**A target mean nearest-neighbour distance among crystals of space group Imma**

We seek, among 10 crystals of space group Imma, a crystal whose mean nearest-neighbour distance is 2.013 Å, to within 0.030 Å. Candidates are calculated one after another with SevenNet-l3i5+D3(BJ) in SevenNet.

The mean atomic mass of every candidate is already known. The table lists it.

```
candidate,mean atomic mass (u)
Bi2BrClO2,94.2
LaYI2O2,85.6
BaSrCl2F2,55.6
Y2BiSbO7,56.4
Na2CrNiF7,26.3
BaHfGe2O7,52.1
BiSbBr2O2,87.1
GeSnBi2O7,65.6
BaZrPb2O7,68.6
MgSnO2,43.8
```

Earlier work on crystals of space group Imma shows a common tendency. Those with the higher mean atomic mass mostly also have the larger mean nearest-neighbour distance. The next candidate is chosen with this in mind.

1. The search starts with Bi2BrClO2. The result is 2.592 Å.
2. Since the value is too high, the next candidate should have a lower mean atomic mass. For BaHfGe2O7 (52.1 u), the result is 1.990 Å.

The tolerance is satisfied. The search ends with this crystal.